At what biaxial strain in the (110) plane does Si3Ge (P-4m2) have a volume per atom of 20.9 Å³, within 0.1 Å³? Tersoff runs in LAMMPS 22 Jul 2025 are used to find out. Runs are possible only at 0, +1.2, +2.4 and +3.6 %.

Starting at +2.4 % yields 21.2 Å³.

The value so far is too high. Since stretching a crystal usually gives it more volume, the next setting is 0 %. It gives 20.6 Å³.

The last two results, joined by a straight line, point to about +1.2 %. At +1.2 %, the closest setting, the value is 20.9 Å³.

Here the search ends, since the result is within the tolerance.